Screening crystals that contain aluminium for their volume per atom

Which of 10 crystals that contain aluminium has a volume per atom of 10.82 Å³, within 0.80 Å³? To find out, the volume per atom is calculated with PET-OMat-S in UPET for one candidate at a time. For every candidate we already know the mean atomic mass, as given in the following table.

| candidate | mean atomic mass (u) |
|---|---|
| MnAlNi (P6_3/mmc) | 47 |
| AlIn5As6 (Immm) | 88 |
| Al2Cu (Immm) | 39 |
| Al5Cu2Ru3 (P2/m) | 57 |
| AlInCuAuTe4 (I-4) | 114 |
| Al4GaSb5 (Cm) | 79 |
| Al2O3 (C2/m) | 20 |
| Al4As3 (R-3m) | 48 |
| AlCo2Ag (Heusler) | 63 |
| AlIn3Sb4 (Cm) | 107 |

We know from earlier results that, within crystals that contain aluminium, a higher mean atomic mass usually comes with a larger volume per atom, and we let this guide the choice.

We begin with AlIn5As6, whose volume per atom comes out at 24.49 Å³. Since the value is too high, we choose Al4As3, which has a lower mean atomic mass of 48 u. The calculation yields 19.19 Å³. This is too high, so the next candidate should have a lower mean atomic mass. We take Al2O3, with a mean atomic mass of 20 u, and obtain 9.65 Å³. Too low. Following the rule of thumb, we move to a higher mean atomic mass and calculate Al2Cu (39 u), which gives 14.57 Å³. The search ends here without a match. Taken together, the results so far and the rule that guided the search place the wanted crystal at a mean atomic mass between 20 u and 39 u. However, none of the candidates still untried falls in that interval. The nearest result came from Al2O3, with 9.65 Å³.